Among 8 crystals of space group Cm, we want one whose effective electron mass is 2.34 mₑ, within 0.01 mₑ. The effective electron mass is calculated for each candidate in turn, with r2SCAN in GPAW.

Here is the minimum direct gap of each candidate, taken from earlier calculations:

```
candidate   minimum direct gap (eV)
CsGeBr2Cl                      1.57
In2B3P2N3                      1.04
Al3InN4                        2.77
Ge2Bi2Se5                      0.60
Si5Ge3Sn2                      0.56
Ta2O5                          3.66
Mg2Zn5CdO8                     1.33
Al4In2P5N                      0.31
```

Earlier results for crystals of space group Cm show that a larger minimum direct gap mostly goes with a larger effective electron mass. We use that to guide the choice.

We start with CsGeBr2Cl. Its effective electron mass is 0.24 mₑ. We fell short, so the next pick has a larger minimum direct gap. That is Ta2O5, with 3.66 eV, giving 2.34 mₑ. This is the crystal we were looking for, so the search stops after two runs.